The volume per atom of VMoGe4 (P2_1/m) should come to 15.87 Å³, within 0.01 Å³. I searched for the strain along [100] under uniaxial stress that does this, using PBE in SIESTA 5.4.2. The calculations can only be done at -3, -2, -1 and 0 %, so those are the values to pick from.

First I tried 0 %. The result was 16.03 Å³. So far the value is too high. Since stretching a crystal usually gives it more volume, the next setting should be -1 %. It gives 15.95 Å³. A linear estimate from the last two runs puts the target near -2.0 %. I used -2 %, the closest setting available. The result was 15.87 Å³. This lies within the tolerance of the target. The search took three runs.